This section describes how I searched for the thickness of a hydrogen-capped film with (111) faces at which the band gap of C (diamond) equals 2.765 eV within 0.010 eV, with calculations at the LDA level in Quantum ESPRESSO. Prior to these calculations, the crystal structures were relaxed with PBE. Only 6.2, 10.3, 14.4 and 18.6 Å can be used as settings.

Starting at 10.3 Å, I obtain 2.853 eV. The first result exceeds the target. To find out which way to go, I made a second run at 14.4 Å and obtained 2.771 eV. The value is within the tolerance, so the search was complete after two runs.